# A search through crystals of space group P4mm for a wanted value of volume per atom

The task is to find, among 9 crystals of space group P4mm, one whose volume per atom is 16.25 Å³ to within 0.20 Å³. Each candidate is calculated in turn with PBEsol in VASP. The mean atomic mass is already known for every candidate, as listed below.

```
candidate	mean atomic mass (u)
MnNi3PdPt3	115.33
Mg2ZnCuS4	38.22
BaYFeCuO5	47.29
Al5Ni3CuIr	56.68
Nb3Mo3C4	61.46
CuAu2Sn	144.05
IrRuGePb	143.28
IrRuSiGe	98.50
ScNbFeRu	73.69
```

Among crystals of space group P4mm, a higher mean atomic mass mostly goes with a larger volume per atom, according to earlier results. This helps us choose the next candidate. Our first choice is Al5Ni3CuIr, which gives 12.32 Å³. We are below the target, so we move to IrRuGePb, with a higher mean atomic mass of 143.28 u. Its result is 16.20 Å³. This crystal meets the requirement, and we stop here after two runs.